Matching a target work function within films that contain phosphorus

Which of 10 films that contain phosphorus has a work function of 4.97 eV, within 0.08 eV? I calculate the work function with PBEsol in GPAW, one candidate at a time.

I list below the known mean nearest-neighbour distance of the candidates, as obtained in earlier calculations.

```
candidate,crystal structure,film,mean nearest-neighbour distance (Å)
Ba2P(10-11),R-3m,11.7 Å,3.078
LuCoCuP2(100),I-4m2,3.8 Å,2.268
NiSi2P3(100),Imm2,10.5 Å,2.217
RuP2(110),Pnnm,7.7 Å,2.316
Mo5P2C3(11-20),–,"7 Å, P at the surface",2.205
SrSnP(100),P4/nmm,6.5 Å,2.621
WP2(010),Cmc2_1,11.1 Å,2.277
La2Sb2PTe(100),–,"9 Å, P at the surface",2.860
TaAsP(100),C2/m,8.0 Å,2.502
AlB3As2P2(010),Cm,5.1 Å,2.019
```

In earlier results for films that contain phosphorus, the work function mostly went down when the mean nearest-neighbour distance went up. This guides the search.

The first candidate is NiSi2P3(100), with a work function of 5.31 eV. Too high, so I move to a larger mean nearest-neighbour distance and pick RuP2(110) (2.316 Å). The result is 4.87 eV. Linear estimate from the last two runs: a mean nearest-neighbour distance of about 2.293 Å. Of those left, WP2(010) (2.277 Å) is nearest and gives 4.94 eV. That matches the target of 4.97 eV within the tolerance, and I stop after three runs.